Search for a band gap target among crystals of space group Pm

Which of the 11 crystals of space group Pm has a band gap of 0.68 eV, to within 0.07 eV? Calculations with PBE in GPAW answer this, taking one candidate at a time. Structures: relaxed with rev-vdW-DF2 prior to these calculations.

For every candidate the mean atomic mass is available in advance:

```
candidate   mean atomic mass (u)
MoTeS                       85.2
GeSnSeS                     75.6
WSiAs2O8                    40.8
TaMoO4                      56.8
Mo4Te6SeS                  105.0
Ge4Te2SeS                   82.1
WSiBi2O8                    63.2
WSiP2O8                     33.5
WSiSb2O8                    48.6
Ge8TeSe4S3                  70.0
Ge3SnSe2S2                  69.8
```

For crystals of space group Pm, earlier results indicate that the band gap is mostly smaller where the mean atomic mass is higher. The search uses this as a guide. MoTeS is calculated first. Its band gap is 0.39 eV. Too low. Next: Ge4Te2SeS, with a lower mean atomic mass (82.1 u). Result: 0.29 eV. The result for Ge4Te2SeS moved away from the target, contrary to the rule of thumb, so the mean atomic mass does not determine the outcome alone. The search continues. Since the value lies below the target, Ge8TeSe4S3 is chosen for its lower mean atomic mass of 70.0 u. It yields 0.70 eV. With this result the crystal matches the target of 0.68 eV within the tolerance, and the search stops.